# Finding the strain along [111] under uniaxial stress that gives SrTiO3 (cubic perovskite) the wanted mean nearest-neighbour distance

The question here is what strain along [111] under uniaxial stress brings the mean nearest-neighbour distance of SrTiO3 (cubic perovskite) to 2.1458 Å, to within 0.0006 Å. Calculations with PBE+U in SIESTA 5.4.2 answer it. The runs are limited to the following settings: -1.6, -0.8, 0, +0.8 and +1.6 %.

Starting at 0 % gives 2.1429 Å.

Stretching a crystal usually moves its atoms apart. Given that the value is too low, +1.6 % is the sensible next setting, and it gives 2.1457 Å.

Close enough to the target of 2.1458 Å. Done after two runs.